# Target strain normal to the plane for NbWO4 (Cmmm): search over biaxial strain in the (001) plane

The aim is to find the biaxial strain in the (001) plane at which the strain normal to the plane of NbWO4 (Cmmm) reaches 2.622 %, within 0.200 %. This is determined by calculations with PET-MAD-S 1.6 in UPET. Runs can be performed at -2.4, -1.2, +1.2 and +2.4 %, and at no other setting.

At -1.2 %, the first run yields 1.059 %. It is known that a crystal that is stretched in a plane usually gets thinner across it. As the value was too low, the search moved to -2.4 %, and the result was 2.571 %. This lies within the tolerance of the target value, and the search ends here.